The question for this entry: which of 10 films with (010) faces has an ionisation energy of 9.2 eV, within 0.2 eV? We calculate the ionisation energy with HSEsol in VASP, one candidate at a time. The crystal structures were relaxed beforehand with PBE, not with the method used for these values. Before starting, it helps to have the band gap of each candidate at hand. These values come from earlier calculations:

| candidate | crystal structure | film | band gap (eV) |
|---|---|---|---|
| TiSiO4(010) | Pmn2_1 | 9.0 Å | 4.49 |
| GaInSbAs(010) | Pmm2 | 11.0 Å | 0.73 |
| YScInN3(010) | – | 7 Å, Y at the surface | 2.24 |
| AgBiS(010) | Pnma | 4.4 Å | 0.85 |
| Sb2Te2Se(010) | Cm | 8.4 Å | 1.39 |
| Mg4Te3Se(010) | Cm | 11.3 Å | 3.19 |
| SiGeO4(010) | Cmmm | 6.2 Å | 3.97 |
| TiO2(010) | Pbca | 4.6 Å | 4.89 |
| CaV2O6(010) | C2/m | 7.3 Å | 4.41 |
| NaCuO2(010) | C2/m | 8.3 Å | 1.44 |

To pick candidates we lean on earlier results for films with (010) faces: those with a larger band gap mostly have a higher ionisation energy.

First up is Mg4Te3Se(010), with a result of 6.5 eV.

To bring the value up we choose a larger band gap: TiO2(010) has 4.89 eV and gives 9.3 eV.

The result lies within the tolerance, so this crystal is the one we wanted.